Which strain along [001] under uniaxial stress brings GaAs (zinc blende) to the wanted density?

This report tracks a search: we vary the strain along [001] under uniaxial stress for GaAs (zinc blende) until its density reaches 4.98 g/cm³ within 0.01 g/cm³, calculating with PBE in VASP. At present the workflow accepts just the settings -1.5, 0, +1.5 and +3 %.

The first result is 5.05 g/cm³, at 0 %. The last run leaves the value too high. It is known that stretching a crystal usually lowers its density. Accordingly, the next run takes +3 %, giving 4.98 g/cm³. This falls within the tolerance, which completes the search in two runs.